The question is at which strain along [111] under uniaxial stress the Fermi velocity of CrRh3 (Cu3Au type) reaches 4.629 ×10⁵ m/s, within 0.020 ×10⁵ m/s. I answered it with LDA calculations in SIESTA. The crystal structures were relaxed beforehand with a different method, r2SCAN. Runs are limited to 0, +1.2, +2.4 and +3.6 %, and no other settings are available.

First run: +1.2 %, giving 4.683 ×10⁵ m/s. Too high. With only one point it isn't clear which way to move, so I tried 0 % next and got 4.746 ×10⁵ m/s.

Going by a straight line through the previous two points, the target should be near +2.2 %. At +2.4 %, the nearest setting on offer, the result is 4.595 ×10⁵ m/s. That's where the search stops, with no setting inside the tolerance. The target, 4.629 ×10⁵ m/s, lies between what +1.2 % and +2.4 % give, and those two are neighbours. +2.4 % is the closer of the pair at 4.595 ×10⁵ m/s, and linear interpolation puts the crossing near +1.9 %.

The table below gathers every run from the steps above, in chronological order.

\begin{tabular}{lr}
\hline
strain (\%) & mean Fermi velocity (×10⁵ m/s) \\
\hline
1.2 & 4.683 \\
0 & 4.746 \\
2.4 & 4.595 \\
\hline
\end{tabular}